The task is to bring the volume per atom of La2NiO4 (I4/mmm) to 13.603 Å³, within 0.010 Å³, by changing the strain along [001] under uniaxial stress. Each run is an r2SCAN calculation in VASP. The available settings are 0, +1.5, +3 and +4.5 %. Runs at any other setting are not possible.

The first run, at 0 %, gives 13.460 Å³. The last run gives a value that is too low. The next setting follows from the fact that stretching a crystal usually gives it more volume. It is +1.5 %, and it gives 13.531 Å³. A linear estimate puts the target at about +3.0 %. We choose the nearest setting, +3 %. The run gives 13.601 Å³. This meets the target. At +3 %, the value is 13.601 Å³. The search took three runs.

The next table gives every run from this text, from first to last.

| strain (%) | volume per atom (Å³) |
|---|---|
| 0 | 13.460 |
| 1.5 | 13.531 |
| 3 | 13.601 |